**Choosing the pressure that gives Al4Sb2PN (R3m) its target volume per atom**

Find the pressure that brings the volume per atom of Al4Sb2PN (R3m) to 21.166 Å³ within 0.070 Å³. Calculations use PBEsol in the unnamed code. We may carry out runs at 0, 0.5, 1 and 2 GPa and at no intermediate or additional settings.

The first run, at 0 GPa, gives 21.706 Å³. At present the value is too high. It is known that pressure lowers the volume per atom, so the search moves to 0.5 GPa. This gives 21.536 Å³. A straight line through the two latest results meets the target near 1.59 GPa, so the next run is at 2 GPa: 21.032 Å³. With the target between the values at 0.5 GPa and 2 GPa, we take 1 GPa and find 21.368 Å³. So no available setting reaches 21.166 Å³ within the tolerance: 1 GPa and 2 GPa are neighbours whose results lie on either side of it. We settle on 2 GPa, the closer of the two, with 21.032 Å³. By linear interpolation the target corresponds to about 1.60 GPa.